Using PBEsol in VASP 6.6.1, we seek the biaxial strain in the (10-10) plane for which the density of ScGaInN3 (P3m1) comes to 6.797 g/cm³, allowing a tolerance of 0.010 g/cm³. Runs were possible at -2.4, -1.6, -0.8 and 0 % and at no other settings, which limits the question to these points.

At -2.4 %, the initial run gives 7.002 g/cm³. The value so far was too high. Because stretching a crystal usually lowers its density, the next run used -0.8 %, which gave 6.863 g/cm³. A linear estimate from the last two runs points to about -0.04 %, so we run at 0 %, the closest available setting, and obtain 6.791 g/cm³. The value is therefore acceptable, and the search concludes after three runs in total.